We wanted to find the pressure at which SnPbTeS (P4/mmm) had a volume per atom of 29.165 Å³, give or take 0.100 Å³. For that we ran PET-OMat-S in UPET. Only the settings 0, 1, 2 and 3 GPa are admissible for the calculations.

We opened with a run at 0 GPa. It returned 30.611 Å³.

At this point the value was too high. We knew that pressure lowers the volume per atom, so we moved to 1 GPa, which gave 29.951 Å³.

The linear estimate from the last two runs put the target at about 2.2 GPa, so we went to 2 GPa, the nearest available setting. That gave 29.361 Å³.

That step went the right way but not far enough, so we went further, to 3 GPa. It gave 28.821 Å³.

We had bracketed 29.165 Å³ between the neighbouring settings 2 GPa and 3 GPa, but both results missed it by more than the tolerance. 2 GPa was the closer, with 29.361 Å³. If we drew a straight line between the two, it met the target at around 2.4 GPa.

The table below lists every run described above, in the order they were made.

```
pressure (GPa),volume per atom (Å³)
0,30.611
1,29.951
2,29.361
3,28.821
```